I want to find the number of layers at which MoSe2 (R3m) has a band gap of 0.83 eV, within 0.04 eV. For this, I run PBE+D3(BJ) calculations in GPAW. The protocol allows runs at 1, 2, 3 and 4 layers and at no other settings.

The first run, at 2 layers, gives 1.09 eV.

Too high so far. Since a single point does not tell me the direction, I run at 4 layers as well and obtain 0.82 eV. The result lies within the tolerance. I end the search after two runs.